**Finding the share of I replaced by Br for a target density in CsRbSnI6 (F-43m)**

The task is to find the share of I replaced by Br that gives CsRbSnI6 (F-43m) a density of 4.647 g/cm³. The result may differ from the target by 0.020 g/cm³. Each run uses PET-OMAD-S in UPET 0.3.1. The only settings that can be computed are 0, 33.3, 66.7, 83.3 and 100 %.

The first setting tried is 66.7 %. The calculation gives 4.524 g/cm³. This is too low. With one run, the right direction is unknown. The second run uses 0 %. Its result is 4.806 g/cm³. A straight line through the two latest runs suggests about 38 %. The run is made at 33.3 %, the closest available setting. It gives 4.659 g/cm³. The result falls inside the tolerance. The search is complete.